## Which of the films with (11-20) faces has the wanted electron affinity

Among 14 films with (11-20) faces, we looked for one with an electron affinity of 2.74 eV, allowing 0.05 eV, and evaluated the candidates one by one with revPBE in GPAW. The crystal structures had been relaxed beforehand with PBEsol. The band gap of every candidate is available from earlier calculations and is collected here.

| candidate | crystal structure | film | band gap (eV) |
|---|---|---|---|
| Ga2SbAs(11-20) | R3m | 8.3 Å | 0.89 |
| ZnSnTeC(11-20) | R3m | 3.8 Å | 1.35 |
| ZnHgS2(11-20) | P3m1 | 7.9 Å | 1.69 |
| Zn4SeS3(11-20) | P3m1 | 9.6 Å | 2.51 |
| Pb2SeS(11-20) | R-3m | 4.3 Å | 1.69 |
| InBAsP(11-20) | P3m1 | 3.7 Å | 1.10 |
| Si2GeSn(11-20) | R3m | 8.2 Å, H-capped | 1.27 |
| GaCuSO(11-20) | P3m1 | 3.5 Å | 1.60 |
| MgZn2HgS4(11-20) | P3m1 | 9.8 Å | 1.95 |
| MgZn2CdS4(11-20) | P3m1 | 7.8 Å | 2.60 |
| AlN(11-20) | wurtzite | 7.8 Å | 2.83 |
| CdSiP2(11-20) | R3m | 7.8 Å | 0.53 |
| CsRbSnF6(11-20) | P3m1 | 9.3 Å | 4.95 |
| CdZnS2(11-20) | P3m1 | 9.8 Å | 2.14 |

In earlier results for films with (11-20) faces, the electron affinity was mostly smaller where the band gap was larger. The search uses this as a guide.

1. Starting with CdSiP2(11-20), we obtain 4.46 eV.
2. The value is above the target, and the next candidate therefore has a larger band gap. For AlN(11-20), with 2.83 eV, the result is 2.71 eV.

This lies within the tolerance around the target of 2.74 eV, so this crystal is the one sought, found after two runs.